# Setting the volume per atom of ZrTi2N3 (Immm) through the biaxial strain in the (010) plane

Here is the question. At which biaxial strain in the (010) plane does the volume per atom of ZrTi2N3 (Immm) reach 10.587 Å³, within 0.010 Å³? We answer it with PBE calculations in Quantum ESPRESSO. Nothing between the listed points is computed. The available settings are -0.5, 0, +0.5 and +1 %.

We start at 0 %. The result is 10.507 Å³.

The value came out too low. What we know is that stretching a crystal usually gives it more volume. So +0.5 % is the sensible next step. It gives 10.589 Å³.

This is close enough to 10.587 Å³. We are done, after two runs.

If we interpolate between the runs, we get about +0.488 % for exactly 10.587 Å³.